Using CP2K with LDA, we search for the strain along [0001] under uniaxial stress at which the volume per atom of SiGe (P-3m1) equals 19.947 Å³, allowing 0.030 Å³. Runs can be performed at -4.5, -3, -1.5 and 0 %, but not at any intermediate setting.

Starting at 0 %, we obtain 20.570 Å³.
Because stretching a crystal usually gives it more volume, a value that is too high points toward −3 %. That run gives 20.143 Å³.
Drawing a straight line through the latest two points puts the target near −4.4 %. At −4.5 %, the closest setting, the result is 19.942 Å³.
This lies within the tolerance, which completes the search.